For Sc3GaN4 (R-3m), we search for the biaxial strain in the (0001) plane that gives a density of 5.237 g/cm³ within 0.010 g/cm³. The calculations use MACE-MPA-0+D3(BJ) in MACE 0.3.16. Calculations are possible at -3.6, -2.4, -1.2 and 0 % and at no intermediate or further settings.

The first run, at 0 %, gives 5.044 g/cm³. The value so far is too low. Since stretching a crystal usually lowers its density, the next run moves to -2.4 %, which gives 5.235 g/cm³. With this value inside the tolerance, no further run is needed.